This brief searches 12 films that contain chromium for a surface energy of 3.450 J/m² within 0.100 J/m². Candidates are calculated one by one with MACE-MPA-0 in MACE 0.3.16. The mean nearest-neighbour distance of each candidate, from earlier calculations, is listed below.

```
candidate        crystal structure    film  mean nearest-neighbour distance (Å)
Cr2MoSi6(001)                 C222  12.9 Å                               2.4755
Cr2GaC(10-10)             P6_3/mmc   4.9 Å                               2.1287
TaCr3CN3(11-20)               P3m1   5.5 Å                               1.9166
CrIn2TeO8(010)                Cmmm   6.9 Å                               1.9881
Sr3CrN3(0001)               P6_3/m   7.9 Å                               2.1313
TiCrC2(10-10)                 R-3m   3.4 Å                               1.9854
LiCrRu2(110)               Heusler   4.1 Å                               2.4437
Cr2WP3(11-20)                P-6m2   4.7 Å                               2.3216
CrB(001)                      Cmcm   7.2 Å                               1.9281
VCrAs2(010)                 Pmc2_1  12.3 Å                               2.4041
NaCrSe2(11-20)                R-3m   3.7 Å                               2.5482
Cr3B4(100)                    Immm   7.3 Å                               1.8970
```

Among films that contain chromium, a larger mean nearest-neighbour distance has mostly gone with a lower surface energy in earlier results. The choice follows this.

First comes VCrAs2(010). Its surface energy is 1.668 J/m². Below target. Next is CrIn2TeO8(010), whose mean nearest-neighbour distance is smaller, at 1.9881 Å. It returns 0.403 J/m². CrIn2TeO8(010) runs against the expected trend and moves away from the target. Other factors besides the mean nearest-neighbour distance play a part. The search continues. As the value is below the target, Cr3B4(100) is chosen next for its smaller mean nearest-neighbour distance of 1.8970 Å. It yields 3.416 J/m². This crystal is the one sought, and the search ends.